Goal: the biaxial strain in the (100) plane at which the volume per atom of ScGaIn2N4 (I-4) reaches 14.23 Å³, within 0.01 Å³. Calculations with PBEsol in VASP 6.6.1 answer this. Calculations can be run at 0, +0.8, +1.6 and +2.4 % and at no other settings.

We start at 0 % and obtain 14.05 Å³. The value so far is too low. Since stretching a crystal usually gives it more volume, the next run used +0.8 %, which gave 14.12 Å³. The last two runs, joined by a straight line, point to about +2.06 %. The nearest setting available is +2.4 %, which gives 14.23 Å³. The target, 14.23 Å³, is met within tolerance. Search complete.